At which share of In replaced by Ga does the mean nearest-neighbour distance of In2SbAs (P-4m2) reach 2.587 Å, within 0.009 Å? This is answered here by calculations with PBE in the unnamed code. Calculations are available only at the following settings: 0, 25, 50, 75 and 100 %.

The first run, at 25 %, gives 2.641 Å. That lies too high. To learn which way the value moves, a second run is made at 75 %. It gives 2.586 Å. The value is within the tolerance, which completes the search after two runs. Exactly 2.587 Å would lie at about 74.1 %, according to an interpolation between the runs.